# Selection of a crystal by defect formation energy among point defects in crystals that contain platinum

This section searches 13 point defects in crystals that contain platinum for a defect formation energy of 1.927 eV, within 0.100 eV. Calculations are done individually with Quantum ESPRESSO 7.5, using PBE. Values of outward shift of the neighbours for each candidate, from earlier calculations, are listed below.

```
candidate    crystal structure                                                                  defect  mean outward shift of neighbours (Å)
Fe6NiPt                 P4/mmm                             Fe vacancy (next to 8 Fe), cell of 31 atoms                                 −0.08
AlCuPt2                   Pmmm     Al vacancy, +1% biaxial strain in the (100) plane, cell of 31 atoms                                 −0.01
MnPt                    P4/mmm                                            Mn vacancy, cell of 31 atoms                                 −0.02
AlPtMo6                   Pm-3                                            Al vacancy, cell of 31 atoms                                 −0.04
Li4Ga2PdPt                 R3m                              Ga vacancy (8-fold site), cell of 31 atoms                                 −0.18
PdPtSi            half-Heusler                                            Pt vacancy, cell of 23 atoms                                  0.02
TiPtSi                   I-4m2   Si vacancy, −0.8% biaxial strain in the (001) plane, cell of 23 atoms                                  0.06
Pd3Pt3Si2Ge              P-62m                                     Si-on-Pd antisite, cell of 27 atoms                                 −0.04
NaLiPt4                  F-43m                                     Pt-on-Li antisite, cell of 24 atoms                                 −0.02
Pt2Rh                CdI2 type  Pt vacancy, +1.5% biaxial strain in the (0001) plane, cell of 26 atoms                                 −0.06
TiPtGe            half-Heusler                                     Pt-on-Ti antisite, cell of 24 atoms                                  0.05
PtTeSe                    P3m1                                     Pt-on-Te antisite, cell of 27 atoms                                 −0.20
PtW                     P4/mmm                                             W vacancy, cell of 31 atoms                                 −0.01
```

In earlier results for point defects in crystals that contain platinum, outward shift of the neighbours and defect formation energy mostly increase together. Candidates are chosen accordingly.

For the W vacancy in PtW, the first candidate, the calculated defect formation energy is 1.259 eV. Too low. Moving to a larger outward shift of the neighbours, the next run is the Pt-on-Ti antisite in TiPtGe (outward shift of the neighbours 0.05 Å), with a result of 3.812 eV. The linear estimate is an outward shift of the neighbours of about 0.01 Å. Among the candidates not yet calculated, the Pt vacancy in PdPtSi is closest with 0.02 Å. It gives 1.980 eV. This crystal is the one sought, and the search ends.